At what share of Ca replaced by Cd does the band gap of CaF2 (fluorite) reach 3.2 eV, within 0.1 eV? Calculations with LDA (VWN) in FLEUR are used to answer this. All calculations start from structures relaxed with r2SCAN. The available settings are limited to 0, 25, 50, 75 and 100 %.

The search begins at 100 %, with a result of 2.8 eV.

The value from the first run, at the end of the range, is too low. The search therefore continues on the one remaining side with 75 %, which yields 3.4 eV.

None of the available settings gives a result within the tolerance. The target 3.2 eV lies between the results of the neighbours 75 % and 100 %. The closer one is 75 %, at 3.4 eV. A linear estimate places the target at about 83 %.